# In search of the right strain along [0001] under uniaxial stress: the density of Ta3Nb2VN6 (P-6)

At which strain along [0001] under uniaxial stress does the density of Ta3Nb2VN6 (P-6) come to 10.841 g/cm³, within 0.007 g/cm³? I tried to answer this with PBEsol calculations in SIESTA. Only the following settings could be computed: -1, -0.5, 0, +0.5 and +1 %.

At -1 %, the result is 10.969 g/cm³. So far the value was too high. It is well established that stretching a crystal usually lowers its density, so the next setting to try was -0.5 %, and it gave 10.936 g/cm³.

A straight line through the last two runs reaches the target at about +0.94 %. The nearest setting available is +1 %, and it gives 10.838 g/cm³. This falls within the tolerance, and I stopped there.

The table below lists every run I have just described, in the order in which I carried them out.

| strain (%) | density (g/cm³) |
|---|---|
| -1 | 10.969 |
| -0.5 | 10.936 |
| 1 | 10.838 |